## Selecting among crystals that contain molybdenum by their mean nearest-neighbour distance

We searched 8 crystals that contain molybdenum for a mean nearest-neighbour distance of 2.638 Å (within 0.010 Å). The mean nearest-neighbour distance of each candidate was computed in turn with rVV10 in the unnamed code.

The table below gives the mean atomic mass of each candidate, which is known beforehand.

```
candidate	structure	mean atomic mass (u)
WMo3Te8	Pmm2	124.37
WMoO6	Amm2	46.97
WMoTe4	Pmma	131.70
TaNbMo2S8	Pm	60.19
MoTeSe	P-3m1	100.84
NbMoTe4	Cm	116.54
W3MoS8	P-6m2	75.33
MoTeS	P3m1	85.20
```

In earlier results for crystals that contain molybdenum, candidates with a higher mean atomic mass mostly also had a larger mean nearest-neighbour distance, so we let the mean atomic mass steer the search.

The first candidate is NbMoTe4, with a mean nearest-neighbour distance of 2.782 Å. Being above the target, this calls for a candidate with a lower mean atomic mass. MoTeSe, at 100.84 u, gives 2.642 Å. This is within the tolerance of the target value, so this crystal is the one we were looking for, found after two runs.